The goal is a density of 10.595 g/cm³, within 0.010 g/cm³, for HfO2 (P4_2/nmc), and the setting we vary is the strain along [110] under uniaxial stress. All runs use r2SCAN in VASP 6.6.1. The calculations can only be carried out at -1, 0, +1 and +2 %, so the answer has to come from among these settings.

The search begins at 0 %, where the value is 10.656 g/cm³. Our current value is too high. Physics points the way here: stretching a crystal usually lowers its density. Following that, we moved to +2 % and obtained 10.524 g/cm³. From a straight line through the previous two points, the target should lie at roughly +0.9 %. Running at the nearest setting, +1 %, gives 10.591 g/cm³. This meets the tolerance, and the search is finished.

Taken together, the calculations above make up the following sequence of runs.

```
strain (%)  density (g/cm³)
0                    10.656
2                    10.524
1                    10.591
```